The following question is considered: which of 10 crystals that contain lithium has a maximum zone-centre phonon frequency without LO shift of 635.71 cm⁻¹, within 20.00 cm⁻¹? The maximum zone-centre phonon frequency without LO shift is obtained with PET-OMat-S in UPET 0.3.1, one candidate after another. For each candidate, the bulk modulus has already been calculated. The values are given below.

| candidate | bulk modulus (GPa) |
|---|---|
| Li3FeN2 (Ibam) | 95 |
| LiMg (CsCl type) | 25 |
| LiIn2AgSe4 (I-4) | 36 |
| Li2GeTe3 (Imm2) | 22 |
| Li2CuP (Cmcm) | 43 |
| LiMgAs (P4/nmm) | 52 |
| Li2IrMoO6 (R3) | 153 |
| Li3BiO4 (I-42m) | 54 |
| Li2TaSbO6 (P4/m) | 151 |
| Li4YNbN4 (P2/m) | 118 |

In earlier results for crystals that contain lithium, the maximum zone-centre phonon frequency without LO shift mostly rises with the bulk modulus, a higher bulk modulus going with a higher maximum zone-centre phonon frequency without LO shift. This trend guides the selection.

For the first candidate, Li2CuP, the calculation gives 423.26 cm⁻¹. This result is too low, so a crystal with a higher bulk modulus is taken next: Li3FeN2, with a bulk modulus of 95 GPa. It gives 646.80 cm⁻¹. This crystal meets the target of 635.71 cm⁻¹ within the tolerance and is thus the one that was sought. The search required two runs.